This entry tracks a search over pressure for BaZrAl2O6 (R32). The target is a lattice parameter a of 5.2904 Å within 0.0030 Å, and each run uses PET-OMAD-S in UPET. Of all possible settings, only 0, 2, 4 and 6 GPa can be used in a run.

The search starts at 0 GPa, which gives 5.3414 Å. With the value too high and the fact that pressure usually shortens the lattice parameters, 2 GPa is the next setting to run. It yields 5.3236 Å. Drawing a straight line through the two latest results puts the target at about 5.7 GPa, so 6 GPa is used as the nearest available setting. Result: 5.2907 Å. This meets the tolerance. Search finished.